We sought which of 10 germanium-doped crystals has a substitution energy of 0.702 eV, within 0.100 eV, calculating the substitution energy one candidate at a time with PBEsol in VASP 6.6.1. For each candidate, the table below gives the distance to the site's neighbours obtained in earlier calculations.

```
candidate   crystal structure                                                                defect  mean distance to neighbours (Å)
TaGa3                  I4/mmm                                            Ge-doped, cell of 36 atoms                            2.811
GaAlAs2                  P3m1                                            Ge-doped, cell of 36 atoms                            2.513
CoNiSi           half-Heusler                                            Ge-doped, cell of 24 atoms                            2.334
SrAl4                  I4/mmm                                            Ge-doped, cell of 25 atoms                            2.632
AlGaAg2O4               P-3m1                                            Ge-doped, cell of 32 atoms                            1.931
CaSi2                    R-3m  Ge-doped, −1.2% biaxial strain in the (0001) plane, cell of 48 atoms                            2.434
SiO2                     C2/c                                            Ge-doped, cell of 36 atoms                            1.731
Cu2HgSnS4               I-42m                                            Ge-doped, cell of 32 atoms                            2.280
TiNb3Al2C2               P3m1                                            Ge-doped, cell of 32 atoms                            2.945
Hg6Si2O7                 C2/m                                            Ge-doped, cell of 30 atoms                            1.756
```

The choice among the candidates is guided by earlier results for germanium-doped crystals, in which a larger distance to the site's neighbours mostly came with a lower substitution energy.

The first candidate is Ge-doped TiNb3Al2C2, with a calculated substitution energy of −0.319 eV. With the result below the target, we turned to Ge-doped GaAlAs2, whose distance to the site's neighbours of 2.513 Å is smaller, and found 1.190 eV. On a linear estimate from the two most recent results, the target corresponds to a distance to the site's neighbours near 2.653 Å. The closest remaining candidate is Ge-doped SrAl4, at 2.632 Å. Its result is −0.085 eV. The search therefore concludes without finding a suitable crystal. According to the guiding rule and the values obtained so far, the distance to the site's neighbours of the wanted crystal should lie between 2.513 Å and 2.632 Å, but every untried candidate lies outside this window. The nearest value, 1.190 eV, was found for Ge-doped GaAlAs2.